Among 14 crystals of space group Pmm2 that contain tin, we look for a longitudinal speed of sound of 5.01 km/s within 0.08 km/s. Candidates are run one after another, with PET-MAD-S 1.6 in UPET.

Earlier calculations give the mean nearest-neighbour distance of each candidate. They are listed below.

| candidate | mean nearest-neighbour distance (Å) |
|---|---|
| ZnAg6Sn | 2.8672 |
| Cu6SnPb | 2.5941 |
| Ag6SnBi | 2.9494 |
| Si5Ge8Sn3 | 2.4632 |
| Ag3Au3Sn2 | 2.9032 |
| Ag3Pd3Sn2 | 2.8229 |
| GeSnPb2 | 2.7816 |
| Si5Ge2Sn5 | 2.5349 |
| Si3SnC4 | 1.9204 |
| Ba4AlSn3 | 3.2744 |
| GaCu6Sn | 2.5775 |
| GeSn2Pb | 2.7565 |
| SiGeSn2 | 2.5581 |
| Si4Ge6SnPb | 2.4446 |

Earlier results show a trend for crystals of space group Pmm2 that contain tin. A larger mean nearest-neighbour distance usually comes with a lower longitudinal speed of sound. We choose candidates with this in mind.

The search begins with Si3SnC4. The result is 9.40 km/s. The value is above the target. We move to a larger mean nearest-neighbour distance and try GeSn2Pb (2.7565 Å), which gives 3.22 km/s. The linear estimate is a mean nearest-neighbour distance of about 2.5143 Å. The closest remaining candidate is Si5Ge2Sn5, at 2.5349 Å, which gives 4.72 km/s. A line through the last two points suggests a mean nearest-neighbour distance of roughly 2.4921 Å. Among those left, Si5Ge8Sn3 is closest at 2.4632 Å and gives 5.01 km/s. That matches 5.01 km/s. The search ends after four runs.